Which of 11 crystals of four elements reaches an effective hole mass of 0.26 mₑ, within 0.05 mₑ? To answer this, I computed the effective hole mass of one candidate at a time with mBJ in VASP 6.6.1. For the geometries, I used structures relaxed beforehand with a different method, PBEsol.

The following table gives the previously calculated band gap for each candidate.

| candidate | structure | band gap (eV) |
|---|---|---|
| Zn3TeSeS | P3m1 | 1.7 |
| Ca12As3PN4 | Pm | 1.7 |
| Al3InSb2As2 | Pm | 1.3 |
| Sc2AlBiO6 | Cm | 2.6 |
| Si2Ge3PbN8 | C2 | 2.3 |
| Na2WSnO6 | R-3 | 3.7 |
| Si2GeSnO8 | P-1 | 4.2 |
| AlGa2B3N6 | Cm | 4.2 |
| Zn2BeSeS2 | P3m1 | 3.3 |
| MgZn4SeS4 | R3m | 3.2 |
| GaIn3Sb3As | Cm | 0.4 |

For crystals of four elements, previous results indicate that the effective hole mass is mostly larger when the band gap is larger. This guided my selection.

I started the search with AlGa2B3N6, whose effective hole mass came out as 0.71 mₑ. With the result too high, I selected Na2WSnO6, which has a smaller band gap of 3.7 eV. It yielded 3.17 mₑ. With Na2WSnO6, the value went the wrong way, despite the rule of thumb. I conclude that the band gap is not all that counts, and I continued with the remaining candidates. With the result too high, I selected GaIn3Sb3As, which has a smaller band gap of 0.4 eV. It yielded 0.07 mₑ. Since the result is below the target, the next candidate was Al3InSb2As2, with a larger band gap of 1.3 eV. This gave 0.26 mₑ. This crystal is therefore the one I was looking for.